Which of 9 crystals of space group C2/m has a minimum direct gap of 2.441 eV, within 0.040 eV? We calculate the minimum direct gap for one candidate at a time, with PBE in VASP.

Earlier calculations supply one number per candidate: its formation energy. The table gives these numbers.

```
candidate  formation energy (eV/atom)
Ge2SnTe3                        -0.14
Sc4GaN5                         -1.50
Cd2Sn3O8                        -1.46
In4GeO8                         -1.49
TlAu3S2                         -0.08
Ti3Bi4O12                       -2.09
Mg2Cd3O5                        -1.63
HfZnTl2S4                       -0.86
Li2Se3C                         -0.18
```

The choice follows a trend seen in earlier results for crystals of space group C2/m. In these crystals, the minimum direct gap mostly falls as the formation energy rises. A higher formation energy usually means a smaller minimum direct gap.

We start with In4GeO8. The result is 1.113 eV. The result is below the target. We turn to a crystal with a lower formation energy: Ti3Bi4O12, at -2.09 eV/atom. Its result is 2.448 eV. This is the crystal the search was looking for.